# A search over crystals of space group I-4 for a chosen band gap

Here the question is which crystal among 14 crystals of space group I-4 reaches a band gap of 3.582 eV, within 0.100 eV. We calculate the band gap candidate by candidate with PBE in VASP. Earlier calculations already give the formation energy for each candidate, as listed in the following table.

| candidate | formation energy (eV/atom) |
|---|---|
| YTaSi2O8 | -2.9003 |
| TiSnSe4 | -0.5802 |
| Al4GaP5 | -0.5880 |
| Be2SiGeAs4 | -0.1925 |
| ZnHgSiSe4 | -0.4386 |
| ScTa2AlO8 | -2.9754 |
| Si2GeSnP4 | 0.0785 |
| WMoPb2O8 | -1.9049 |
| MgZnCd2Se4 | -0.7955 |
| LiLaZrHfO6 | -3.2048 |
| Al2CdTe4 | -0.4669 |
| GaTlCu2S4 | -0.3887 |
| Mg4SiGeO8 | -2.5502 |
| AlGaAg2Se4 | -0.5369 |

Earlier results for crystals of space group I-4 show that those with a higher formation energy mostly have a smaller band gap, and we use this to guide the choice of candidates.

We begin the search with Al4GaP5, obtaining a band gap of 1.645 eV.

Since we are below the target, the next candidate should have a lower formation energy. We choose Mg4SiGeO8, whose formation energy is -2.5502 eV/atom, and get 3.584 eV.

The search among the crystals is complete, since this one meets the target of 3.582 eV.